For ZrHf2SnO8 (Cmmm), we look for the pressure at which the density comes to 7.73 g/cm³, allowing 0.01 g/cm³ either way. We use PET-OMat-S in UPET for each calculation. For this question, the runs are limited to 0, 1.5, 3 and 6 GPa. Other settings cannot be computed here.

The first run, at 0 GPa, gives 7.51 g/cm³. So far the value is too low. Here some physics helps: pressure raises the density. Following that, we try 1.5 GPa and get 7.57 g/cm³. A straight line through the last two runs reaches the target at about 5.5 GPa. The nearest setting available is 6 GPa, and it gives 7.74 g/cm³. Good, that lies within the tolerance of the target value. The search ends here.